# Search for a target formation energy among crystals of space group R3m that contain nitrogen

The question is which of 10 crystals of space group R3m that contain nitrogen has a formation energy of -0.7826 eV/atom, within 0.0400 eV/atom. The formation energy is calculated for one candidate at a time with vdW-DF-C09 in SIESTA 5.4.2. The mean atomic mass is already known for each candidate and is listed in the following table.

| candidate | mean atomic mass (u) |
|---|---|
| Al2PN | 24.74 |
| ZnSiN2 | 30.37 |
| GaIn3As2N2 | 74.01 |
| Ga2In2AsN3 | 60.75 |
| Ge2SiN4 | 32.77 |
| GaIn4As3N2 | 78.18 |
| SiGe4SnN8 | 39.24 |
| MgSiN2 | 20.10 |
| CdSiN2 | 42.13 |
| NaCNO | 16.25 |

The choice of the next candidate is guided by earlier results for crystals of space group R3m that contain nitrogen, in which a higher mean atomic mass is mostly accompanied by a higher formation energy.

The first crystal taken up is Ge2SiN4, and its formation energy is found to be -0.5764 eV/atom. To bring the result down, a candidate with a lower mean atomic mass is needed. The next calculation is for MgSiN2, with a mean atomic mass of 20.10 u, and gives -1.1289 eV/atom. A linear estimate through the last two points indicates a mean atomic mass of about 28.04 u for the target. The remaining candidate nearest to this is ZnSiN2, at 30.37 u, which gives -0.8079 eV/atom. With this result inside the tolerance, the search identifies this crystal as the one sought.